To find a crystal with a mean nearest-neighbour distance of 1.94 Å, within 0.03 Å, among 11 crystals that contain titanium, the candidates are calculated successively with r2SCAN in VASP.

Each candidate is listed below with its mean atomic mass, which does not need to be calculated.

| candidate | structure | mean atomic mass (u) |
|---|---|---|
| HfTiCrN3 | Imm2 | 53.4 |
| Ti2AlN | P6_3/mmc | 34.2 |
| ZrTiNb2N4 | R3m | 47.6 |
| ZrTi3O8 | P-4m2 | 30.2 |
| Ti4Ta2NbMoC8 | Pm | 52.4 |
| TiTaNb2Co8 | R3m | 73.8 |
| TiOs | CsCl type | 119.0 |
| Ti4ZnPbC2 | P-6m2 | 61.0 |
| Ca2TiSnO6 | R3 | 34.3 |
| Ba3HfTi2O9 | Amm2 | 55.3 |
| Cs2TiPCl | P-6m2 | 76.0 |

Previous results for crystals that contain titanium indicate that the mean nearest-neighbour distance is mostly larger where the mean atomic mass is higher. This relation informs the selection. The search begins with TiOs, whose mean nearest-neighbour distance is calculated to be 2.67 Å. To lower the result, the search moves to a lower mean atomic mass, selecting Ti4ZnPbC2 (61.0 u). The value obtained is 2.33 Å. Since the value exceeds the target, the next candidate should have a lower mean atomic mass. The choice falls on ZrTi3O8 (30.2 u), which gives 1.94 Å. This crystal is therefore the one sought, and the search ends.